This memo tracks a search through 12 crystals of space group P2/m for a maximum zone-centre phonon frequency without LO shift of 467 cm⁻¹, within 20 cm⁻¹. Each candidate is run separately with PBEsol in GPAW. We already have the bulk modulus of every candidate from earlier calculations. The table sums it up.

```
candidate,bulk modulus (GPa)
Mg4ZnCdO6,159.0
Hf2SiGeO8,243.0
YAl2InN4,206.3
Hf2GeSnO8,218.7
Na3Li3I2Cl4,25.9
Y2ScAlN4,190.7
LaLuF6,76.5
LuScF6,98.5
ScAlIn2N4,204.9
LuScIn2N4,190.8
LuYF6,88.5
Si2GeSnO8,255.2
```

Among crystals of space group P2/m, those with a higher bulk modulus mostly have a higher maximum zone-centre phonon frequency without LO shift as well, judging by earlier results. That shapes which candidate we try.

The first candidate is LuScF6, and its maximum zone-centre phonon frequency without LO shift comes out at 513 cm⁻¹. That is too high, so we move to a crystal with a lower bulk modulus: LaLuF6, at 76.5 GPa. It gives 448 cm⁻¹. This is the crystal we were looking for, so the search stops after two runs.